**Target maximum instantaneous d-shell moment in crystals that contain tellurium**

The task is to find, among 14 crystals that contain tellurium, one with a maximum instantaneous d-shell moment of 1.735 μB, within 0.040 μB. Candidates are calculated one by one with PBEsol+DMFT in w2dynamics. These calculations start from structures already relaxed with r2SCAN+D3(BJ). DMFT describes the paramagnet at 600 K.

Earlier calculations give the maximum lasting d-shell moment for each candidate. The values are listed below.

| candidate | max. lasting moment of a d shell (μB) |
|---|---|
| HfNb2Te6 (P-31m) | 0.3 |
| PdTeSe (P3m1) | 0.0 |
| VPt2Te3Se3 (P3m1) | 2.1 |
| Hf2VTe2S4 (C2/m) | 1.8 |
| NbPt2Te3Se3 (P3m1) | 0.4 |
| Hf2NbTe6 (P-31m) | 0.4 |
| HfTiVTe2S4 (Cm) | 2.1 |
| NbTe2 (R3m) | 0.3 |
| Ti2VTe2S4 (C2/m) | 2.0 |
| VTe2 (P6_3/mmc) | 0.8 |
| Ti4Te5S3 (Cm) | 0.1 |
| MoTe2 (P2_1/m) | 0.1 |
| TiGeTe6 (C2/m) | 0.1 |
| TiTe2 (P6_3/mmc) | 0.1 |

The choice is guided by earlier results. For crystals that contain tellurium, a larger maximum lasting d-shell moment mostly means a larger maximum instantaneous d-shell moment. The search begins with Hf2VTe2S4. The result is 2.281 μB. The result is above the target, so we pick a crystal with a smaller maximum lasting d-shell moment. This is VTe2, with 0.8 μB. It yields 2.012 μB. This is too high. The next candidate should have a smaller maximum lasting d-shell moment. HfNb2Te6, at 0.3 μB, gives 1.784 μB. Since the result is too high, the next choice is MoTe2, with a smaller maximum lasting d-shell moment of 0.1 μB. The calculation gives 1.755 μB. Its result lies within the tolerance of the target value, 1.735 μB. This crystal is the one sought.